### Matching a desired ionisation energy across films that contain arsenic

We seek, among 8 films that contain arsenic, a crystal whose ionisation energy equals 5.43 eV to within 0.03 eV, calculating the ionisation energy of each candidate in turn with GPAW 26.7.0 using PBE.

For each of the candidates, the mean nearest-neighbour distance has already been calculated in earlier work, and these values are collected in the table below.

```
candidate          crystal structure    film  mean nearest-neighbour distance (Å)
Ga2InSbAs2(11-20)               P3m1   8.6 Å                                 2.55
Al2AsP(100)                    P-4m2  13.9 Å                                 2.41
AlGa2As3(100)                   Imm2   6.1 Å                                 2.48
AlInBAs3(11-20)                 P3m1   3.9 Å                                 2.26
Li2Zn2AsP(11-20)                 R3m   6.2 Å                                 2.46
AlIn2SbAs2(100)                 Imm2   4.4 Å                                 2.57
PbAs2O6(11-20)                 P-31m   5.0 Å                                 1.83
MgSiAs2(110)                   I-42d   6.3 Å                                 2.41
```

Since earlier results for films that contain arsenic show that those with a larger mean nearest-neighbour distance mostly have a lower ionisation energy, the mean nearest-neighbour distance of each candidate offered a guide to where its ionisation energy would lie. The first candidate is AlGa2As3(100), whose ionisation energy comes out as 5.14 eV. Too low a result leads next to Al2AsP(100), whose mean nearest-neighbour distance of 2.41 Å is smaller, and the calculation gives 5.44 eV. As this result meets the target within the tolerance, this crystal is the one being looked for, and the search was complete after two runs.